We're looking among 15 crystals that contain boron for one with an effective hole mass of 0.164 mₑ, to within 0.040 mₑ. We work through them one by one, using LDA in CP2K.

Earlier calculations give us the band gap for each candidate, listed here:

| candidate | band gap (eV) |
|---|---|
| B5Sb2P3 (R3m) | 0.3 |
| B3Sb2As (Imm2) | 0.7 |
| Al2B4P3N3 (Amm2) | 0.4 |
| Ga3BP4 (R3m) | 0.8 |
| Al2InB3N6 (P31m) | 3.2 |
| B4PN3 (Pmm2) | 0.4 |
| ScAlBN3 (P3m1) | 2.6 |
| BAs (zinc blende) | 1.2 |
| Sc2BN3 (P3m1) | 2.0 |
| AlGa2BN4 (R3m) | 2.9 |
| Al5BPN5 (P3m1) | 1.6 |
| Ga2B2AsN3 (P-6m2) | 0.6 |
| ScAlB2N4 (P3m1) | 1.8 |
| B4P3N (P-43m) | 0.6 |
| ScIn2BN4 (P3m1) | 0.8 |

Looking at earlier results for crystals that contain boron, we see that a larger band gap usually comes with a larger effective hole mass. That tells us where to look. We start with Al2InB3N6, and its effective hole mass comes out at 0.912 mₑ. Since the result is above the target, we pick ScAlB2N4 with its smaller band gap of 1.8 eV. That gives 0.750 mₑ. Too high. Next is B3Sb2As, whose band gap is smaller at 0.7 eV, and it gives 0.233 mₑ. The value being too high, the search turns to Ga2B2AsN3, which has a smaller band gap (0.6 eV). Its calculated value is 0.165 mₑ. That matches the target of 0.164 mₑ within the tolerance, so this crystal is the one we wanted.